The volume per atom of LiLaTiO4 (P4/nmm) should come to 12.135 Å³, give or take 0.004 Å³. We vary the biaxial strain in the (001) plane and compute the volume per atom with PBE+D3(BJ) in the unnamed plane-wave code. Calculations exist for -2.25, -1.5, -0.75 and 0 % and for no other settings.

First run: 0 %, giving 12.150 Å³. Because stretching a crystal usually gives it more volume, a result that is too high calls for a move toward -1.5 %. That run gives 12.105 Å³. A linear estimate from the last two runs points to about -0.50 %. We run the nearest setting, -0.75 %, and get 12.132 Å³. The result meets the tolerance. We stop here.